This search asks at which pressure BaHgF4 (R-3m) reaches a mean nearest-neighbour distance of 2.4086 Å, within 0.0030 Å. GPAW with PBEsol supplies the values. The available runs use 0, 2, 4 and 8 GPa, and nothing lies in between.

The first run, at 0 GPa, gives 2.4445 Å.
At this point the value is too high. The next run uses 4 GPa, because pressure usually brings the atoms closer together, and it gives 2.4099 Å.
This meets the target of 2.4086 Å within the tolerance, after two runs in total.